Finding the pressure that gives ZrN (rock salt) a chosen lattice parameter a

The question is at which pressure the lattice parameter a of ZrN (rock salt) reaches 4.566 Å, within 0.004 Å. Calculations with r2SCAN in the unnamed code are used to answer it. The accessible settings are limited to 0, 4, 8 and 16 GPa.

The first setting tried is 0 GPa. It gives 4.586 Å.

Because pressure usually shortens the lattice parameters, the search can respond to a value that is too high in a definite way. It continues with 4 GPa. That run gives 4.564 Å. This lies within the tolerance of the target, and the search ends.